For Zn3HgSe4 (Cm), the lattice parameter a is to be brought to 15.2049 Å, within 0.0600 Å, by varying the share of Se replaced by Te. Calculations with r2SCAN in VASP supply the values. The accessible settings are limited to 0, 25, 50, 75 and 100 %.

The search begins at 75 %, which gives 16.0766 Å. The result lies above the target. To learn which way to move, a second run is made at 100 %. It gives 16.3428 Å. That step moved away from the target, so the search turns to 50 %, on the opposite side. The result is 15.7584 Å. A straight line through the last two runs reaches the target at about 3 %. The nearest available setting is 0 %, which gives 15.1982 Å. The search ends here, after four runs. The result is within the tolerance.